Picking one of the films that contain magnesium by its surface energy

This search covers 11 films that contain magnesium. The target is a surface energy of 0.27 J/m², within 0.03 J/m². We run PBEsol in the unnamed plane-wave code for one candidate at a time. The table below shows the mean nearest-neighbour distance for each candidate. These values come from earlier calculations.

\begin{tabular}{lrrr}
\hline
candidate & crystal structure & film & mean nearest-neighbour distance (Å) \\
\hline
Mg2ZnSe2S(100) & Cmc2\_1 & 18.5 Å & 2.414 \\
MgNiO3(0001) & R-3 & 13.5 Å & 1.881 \\
MgCdTe2(11-20) & P3m1 & 9.1 Å & 2.749 \\
CaMg2(10-10) & P6\_3/mmc & 10.8 Å & 3.206 \\
Mg2Zn2SeS3(11-20) & P3m1 & 5.9 Å & 2.329 \\
MgZn4Te5(11-20) & R3m & 6.5 Å & 2.603 \\
Mg2CdSe3(010) & Cc & 19.0 Å & 2.558 \\
Mg2Ge(110) & antifluorite & 9.0 Å & 2.718 \\
Mg2SbN3(100) & Cmc2\_1 & 5.1 Å & 1.995 \\
Mg2InCuS4(100) & I-42m & 11.2 Å & 2.360 \\
MgSiO3(110) & Cmcm & 5.2 Å & 1.759 \\
\hline
\end{tabular}

For films that contain magnesium, earlier results show that a larger mean nearest-neighbour distance mostly goes with a lower surface energy. We use this to pick the next candidate. Candidate 1 is Mg2CdSe3(010). We get a surface energy of 0.43 J/m². This is too high. So we pick a crystal with a larger mean nearest-neighbour distance: MgCdTe2(11-20), with 2.749 Å. It gives 0.28 J/m². This is the crystal we were looking for.